The target is an ionisation energy of 2.866 eV, within 0.090 eV, among 13 films that contain sulfur. Calculations with PBEsol in GPAW were done for one candidate at a time.

The table below lists the mean nearest-neighbour distance of each candidate, taken from earlier calculations.

```
candidate	crystal structure	film	mean nearest-neighbour distance (Å)
AlCuS2(110)	I-42d	7.4 Å	2.222
SnPb2S3(100)	Immm	8.3 Å	2.664
Al2S3(10-11)	R-3c	7.5 Å	2.346
La2SO2(11-20)	P-3m1	8.0 Å	2.408
TiSnS4(110)	–	8 Å, S at the surface	2.384
Sn2SeS3(110)	Imm2	15.7 Å	2.562
SrS(001)	rock salt	9.0 Å	2.960
Al2CS(11-20)	P3m1	8.6 Å	2.005
BaSeS(010)	Cc	7.2 Å	2.557
Ge4TeSeS2(010)	Cm	9.9 Å	2.481
Rb2S(010)	Pnma	10.1 Å	3.160
Pb6SeS5(10-10)	P-3m1	7.3 Å	2.717
Ag2S(010)	Cmcm	13.9 Å	2.403
```

Earlier results for films that contain sulfur show that those with a larger mean nearest-neighbour distance mostly have a lower ionisation energy, and this was used to guide the choice of candidates. For the first candidate, SrS(001), the ionisation energy is 4.556 eV. As this is too high, a crystal with a larger mean nearest-neighbour distance was needed, and Rb2S(010), at 3.160 Å, gives 2.919 eV. As this falls within the tolerance, this crystal is the one sought, and no further crystals were examined.